The target is a density of 6.43 g/cm³ for YAlInN3 (Imm2), with a tolerance of 0.02 g/cm³. The pressure is varied, and each setting is calculated with r2SCAN in GPAW. Only the values 0, 4, 8 and 16 GPa can be sampled in the calculations.

We start at 0 GPa. The result is 6.31 g/cm³. The last value was too low. It is known that pressure raises the density. This points to 8 GPa as the next setting. The run gave 6.57 g/cm³. A straight line through the last two runs reaches the target at about 3.7 GPa. The nearest available setting is 4 GPa, which gives 6.44 g/cm³. This result lies close enough to the target of 6.43 g/cm³. The search stops after three runs.